We want the strain along [0001] under uniaxial stress at which Na3LiS4 (P-6m2) has a band gap of 1.64 eV, within 0.01 eV. To find it, runs are made with r2SCAN in Quantum ESPRESSO. The calculations use structures that had previously been relaxed with PBEsol. The choice of settings is limited to -3, -2, -1 and 0 %, and no further values can be calculated.

A first calculation at 0 % yields 1.49 eV. With the first run already at an end of the range and its value too low, there was just one direction left to go. Moving that way to −1 % gave 1.54 eV. Drawing a straight line through the last two results, we expect the target at about −3.0 %. The nearest setting we can use is −3 %. It gives 1.64 eV. The result falls within the tolerance, so no further runs are needed. In all, three runs were made.